The electron affinity of 11 films with (11-20) faces is calculated one candidate after another with rSCAN in VASP 6.6.1, until one is within 0.040 eV of 4.591 eV. The calculations used crystal structures relaxed with PBE. Values of the band gap from earlier calculations are available for the candidates and are summarised below.

| candidate | crystal structure | film | band gap (eV) |
|---|---|---|---|
| Mg2GeSe3(11-20) | P-3m1 | 7.9 Å | 1.49 |
| GaInBiAs(11-20) | R3m | 8.9 Å | 0.69 |
| In6BiSb3As2(11-20) | – | 7 Å, As at the surface | 0.53 |
| Al5As3P2(11-20) | R3m | 4.0 Å | 2.38 |
| ZnGeN2(11-20) | R3m | 9.7 Å | 0.41 |
| SiPbC2(11-20) | P3m1 | 6.8 Å | 0.17 |
| Al5As2P3(11-20) | R3m | 7.9 Å | 1.59 |
| GaAlN2(11-20) | R3m | 9.5 Å | 2.32 |
| AlGaPN(11-20) | P3m1 | 8.9 Å | 0.85 |
| BeSe(11-20) | wurtzite | 14.6 Å | 3.56 |
| Al2AsP(11-20) | R3m | 9.9 Å | 1.19 |

The choice was guided by earlier results for films with (11-20) faces, in which a larger band gap mostly comes with a smaller electron affinity.

1. The first candidate is Al5As2P3(11-20), with an electron affinity of 4.321 eV.
2. The value is below the target, and Mg2GeSe3(11-20), with a smaller band gap of 1.49 eV, is tried next. It gives 3.625 eV.
3. The value for Mg2GeSe3(11-20) is further from the target than expected from its band gap, which shows that band gap is not all that counts. Since the value is too low, the next candidate should have a smaller band gap. ZnGeN2(11-20) (0.41 eV) is chosen and gives 5.202 eV.
4. From the last two results, a linear estimate gives roughly 0.83 eV for the band gap. The candidate left that comes nearest is AlGaPN(11-20) (0.85 eV). It gives 4.573 eV.

The result matches the target of 4.591 eV, so this is the crystal sought. The search took four runs.